We look for the pressure at which Cd4SnTe2S3 (I4mm) has a lattice parameter a of 4.123 Å. A deviation of up to 0.002 Å is accepted. Each run is an r2SCAN calculation with the unnamed code. Only the settings 0, 0.5, 1 and 1.5 GPa are available for runs.

The search begins at 0 GPa, with a result of 4.162 Å.
The search stands at a value that is too high. It is known that pressure usually shortens the lattice parameters. Following that, the next setting is 0.5 GPa. It gives 4.148 Å.
A linear estimate from the last two points puts the target near 1.39 GPa. We run 1.5 GPa, the closest setting. It gives 4.124 Å.
This value is close enough to the target of 4.123 Å. The search took three runs.